**Screening of crystals of space group Imm2 that contain selenium for a target band gap**

The task was to find which of 10 crystals of space group Imm2 that contain selenium had a band gap of 0.645 eV, within 0.090 eV. The band gap was calculated with r2SCAN in VASP 6.6.1 for one candidate at a time.

Before the search began, the mean atomic mass of each candidate was known. It is given below.

| candidate | mean atomic mass (u) |
|---|---|
| GeBi2Te3Se | 136 |
| Ga2Se3 | 75 |
| BiSb3Te4Se2 | 124 |
| MgZn2Se2S | 58 |
| BiP3Te4Se2 | 97 |
| Zn7SeS6 | 52 |
| Mg5Hg2Te6Se | 98 |
| CdHg4Se5 | 131 |
| BiAs3Te4Se2 | 110 |
| Sc2GeTe2Se2 | 82 |

Among crystals of space group Imm2 that contain selenium, a higher mean atomic mass had mostly come with a smaller band gap in earlier results, so this trend was followed when picking candidates. The first candidate was Ga2Se3, with a calculated band gap of 1.042 eV. This was too high, so a crystal with a higher mean atomic mass was chosen next: BiP3Te4Se2, whose mean atomic mass was 97 u. It gave 0.000 eV. A linear estimate from the last two results placed the target at a mean atomic mass of about 83 u. The nearest candidate left was Sc2GeTe2Se2 (82 u), which gave 0.637 eV. This matched the target of 0.645 eV, and the search was stopped.